We search 15 crystals of three elements for a band gap of 5.96 eV, within 0.30 eV, calculating one candidate at a time with mBJ in VASP. The structures used here had first been relaxed with PBEsol.

Below, the mean atomic mass is listed for each candidate. These values are already known.

```
candidate                  mean atomic mass (u)
GaInAs2 (P3m1)                            83.60
Ba2ZrO4 (I4/mmm)                          61.41
Zn4CdSe5 (I-4m2)                          76.88
ZrSnO4 (C2)                               45.66
Hg2TeSe (P-4m2)                          151.94
LuPO4 (P6_222)                            44.99
SiGeO4 (Pmmm)                             27.45
Mg5ZnSe6 (Cmmm)                           55.06
SiGeO4 (P2_1/c)                           27.45
MnZnS2 (Cm)                               46.11
Ga2AsN (P-4m2)                            57.09
PbZrO3 (cubic perovskite)                 69.28
ZrSi2O6 (C222)                            27.04
Si5Ge6Sn (Cm)                             57.91
YTlS2 (R-3m)                              89.35
```

Among crystals of three elements, a higher mean atomic mass has mostly gone with a smaller band gap in earlier results, and the search uses this. For LuPO4, calculated first, the result is 8.60 eV. The result is above the target. We turn to GaInAs2, whose mean atomic mass is higher at 83.60 u, and obtain 0.59 eV. A straight line through the last two results puts the target at a mean atomic mass of about 57.72 u. Of the remaining candidates, Si5Ge6Sn comes nearest, with 57.91 u, and it gives 0.88 eV. To raise the result, we choose MnZnS2, whose mean atomic mass of 46.11 u is lower. The calculation gives 1.97 eV. Since the value falls short of the target, ZrSnO4 follows, with a lower mean atomic mass of 45.66 u. It yields 4.60 eV. No crystal meeting the condition was found in five runs. Taken together with the guiding rule, the results narrow the wanted mean atomic mass to the interval between 44.99 u and 45.66 u. The untried candidates all lie outside it, so the search ends. The closest value obtained was 4.60 eV, for ZrSnO4.